Goal: a strain normal to the plane of -1.30 % for SiC (P3m1), within 0.20 %, by choosing the biaxial strain in the (10-10) plane. Method: EDIP, run in LAMMPS 22 Jul 2025. Only the settings -3, -1.5, +1.5 and +3 % are open to us.

We begin at +1.5 %. The result is -0.86 %.

So far the value is too high. We know that a crystal that is stretched in a plane usually gets thinner across it. The search therefore moves to +3 %. The result is -1.80 %. The target of -1.30 % is bracketed by +1.5 % and +3 %. There is no setting between these two. Neither result is within the tolerance. We report +1.5 % as closest, with -0.86 %. A straight line between the two results hits the target at roughly +2.2 %.